**Exercise: finding a target band gap among crystals of space group I-4m2**

We search 10 crystals of space group I-4m2 for a band gap of 3.0 eV, with a tolerance of 0.1 eV, calculating one candidate at a time with LDA in VASP.

Earlier calculations have already provided the mean nearest-neighbour distance for all the candidates, which are listed here.

| candidate | mean nearest-neighbour distance (Å) |
|---|---|
| VWC | 2.00 |
| RbZn2AsSe | 2.53 |
| LuFeNiB2C | 1.82 |
| SiGe9 | 2.42 |
| HfTiGe2O8 | 1.80 |
| TaAl2Ni | 2.65 |
| Mg2CdHg2Se5 | 2.58 |
| Hf2SiGeO8 | 1.76 |
| Ga5As3P2 | 2.38 |
| YScAl2N4 | 2.02 |

In earlier results for crystals of space group I-4m2, crystals with a larger mean nearest-neighbour distance have usually had a smaller band gap. The search makes use of this trend. The first candidate is VWC, whose band gap comes out at 0.0 eV. The result is below the target, so we move to a crystal with a smaller mean nearest-neighbour distance. We choose HfTiGe2O8 (1.80 Å), which gives 2.9 eV. The target of 3.0 eV is met within the tolerance, so this is the crystal we wanted.